## Single layers: which one has the wanted ionisation energy

The question is which of 13 single layers has an ionisation energy of 4.92 eV, within 0.07 eV. The ionisation energy is calculated with HSE06 in VASP, one candidate at a time. The crystal structures were relaxed with rev-vdW-DF2 before these calculations.

Each candidate has a known band gap from previous calculations. The table shows these values.

```
candidate,band gap (eV)
Sc2Ge2S5,1.5
SnO,3.4
Ge4SeS3,1.8
BSb,0.6
La2GeI2,0.7
GeSnS3,2.6
CdPSe3,2.4
In2SbCl,1.4
ZnBi2Te4,1.0
VTe2,0.6
Pb2TeSe,1.3
Sn2TeSe,0.7
Ge2TeSe,0.9
```

Earlier results for single layers show a trend. Those with a larger band gap mostly have a higher ionisation energy. This trend guides the choice of candidates. The first candidate is SnO. Its ionisation energy comes out as 6.00 eV. The last result is too high. A smaller band gap should help, so Ge4SeS3 (1.8 eV) is calculated. It gives 4.91 eV. The search is complete after two runs. This crystal meets the target.